We want the minimum direct gap of HfS2 (CdI2 type) to be 2.17 eV, within 0.02 eV, and vary the strain along [1-100] under uniaxial stress to get there. The calculations use r2SCAN+D3(BJ) in VASP 6.6.1. The calculations are limited to 0, +1, +2 and +3 %, and no other settings are possible.

At 0 % the result is 2.22 eV. First run: extreme setting, value too high. Only the settings on one side remain, so +1 % comes next. Result: 2.20 eV. Not far enough yet. The next setting, +3 %, lies further in the same direction and gives 2.04 eV. Since the results at +1 % and +3 % bracket the target, we try +2 %, which lies in between, and get 2.12 eV. No available setting meets the tolerance. The target 2.17 eV falls between the results of the neighbouring settings +1 % and +2 %. Of these, +1 % comes closest, at 2.20 eV. Drawing a straight line between the two results, the target would be reached at about +1.4 %.